## A target maximum atomic spin moment among films that contain europium

Which of 12 films that contain europium has a maximum atomic spin moment of 7.16 μB, within 0.01 μB? I calculate the maximum atomic spin moment with PBEsol in the unnamed plane-wave code, one candidate at a time. For each candidate, the mean nearest-neighbour distance is known from earlier calculations and is given here.

```
candidate,crystal structure,film,mean nearest-neighbour distance (Å)
EuO(110),–,"9 Å, Eu at the surface",2.3793
Eu3Gd2O5(110),–,"9 Å, Gd at the surface",2.3679
EuCd2As2(0001),P-3m1,14.2 Å,2.7349
Eu3Y2O5(110),–,"9 Å, Y at the surface",2.3470
EuZn2P2(11-20),P-3m1,4.0 Å,2.4489
Ce2Eu3O5(110),–,"9 Å, Ce at the surface",2.3958
EuIn2Bi2(10-10),P-3m1,13.9 Å,3.0707
EuFe2As2(101),I4/mmm,11.0 Å,2.4146
Ba2Sr6Eu(10-11),–,"10 Å, Eu at the surface",3.9742
EuMnCoAs2(100),I-4m2,5.9 Å,2.4361
EuAl2GaAs(11-20),P3m1,8.5 Å,2.6172
EuB6(110),Pm-3m,11.7 Å,1.8461
```

Earlier results for films that contain europium show that those with a larger mean nearest-neighbour distance mostly have a larger maximum atomic spin moment. I use this to guide my choice.

1. My first calculation is for EuMnCoAs2(100), and it gives 6.80 μB.
2. Too low, so the next candidate should have a larger mean nearest-neighbour distance. I pick EuIn2Bi2(10-10), with 3.0707 Å, which gives 6.85 μB.
3. Since the value is too low, I choose a crystal with a larger mean nearest-neighbour distance, namely Ba2Sr6Eu(10-11) at 3.9742 Å. Its result is 7.16 μB.

This crystal meets the requirement, so no further candidates need to be checked.